I searched 9 crystals of space group P4/mmm for a volume per atom of 30.488 Å³, with a tolerance of 0.700 Å³, calculating one candidate at a time with SevenNet-l3i5 in SevenNet.

The table below gives the known mean atomic mass of each candidate.

| candidate | mean atomic mass (u) |
|---|---|
| Ba3HfPb2O9 | 76.59 |
| In2CoNi | 86.82 |
| FePd | 81.13 |
| SrHfAl2O6 | 41.61 |
| BaCa4Si3 | 47.74 |
| RuSnPb2O6 | 73.02 |
| GeSnTe2 | 111.63 |
| Mn6PdRuN2 | 56.51 |
| Sc2TaNbRu4 | 96.01 |

In earlier results for crystals of space group P4/mmm, the ones with a higher mean atomic mass mostly had a larger volume per atom, which is what I used here.

The first run, on Mn6PdRuN2, gives 11.753 Å³.

The value is too low, so GeSnTe2 is tried next for its higher mean atomic mass of 111.63 u. It gives 30.212 Å³.

So this crystal is the answer, after two runs.